Locating the thickness of a film with (100) faces at which K2S3 (Cmc2_1) attains a given electron affinity

The thickness of a film with (100) faces at which the electron affinity of K2S3 (Cmc2_1) attains 2.952 eV, within 0.020 eV, was located by means of PBE calculations in SIESTA. Runs are available at 3.7, 7.3, 11 and 14.7 Å and at no other settings.

At 14.7 Å, the initial run gave a value of 3.018 eV.

An extreme setting was used for the first run, and its value exceeded the target. The remaining candidates therefore all lay to one side of it. Moving to 7.3 Å gave 2.565 eV.

As the target lies between the values at 7.3 Å and 14.7 Å, a calculation at 11 Å followed. This gave 2.951 eV.

The result is within the tolerance, and no further runs were needed. In total the search took three runs.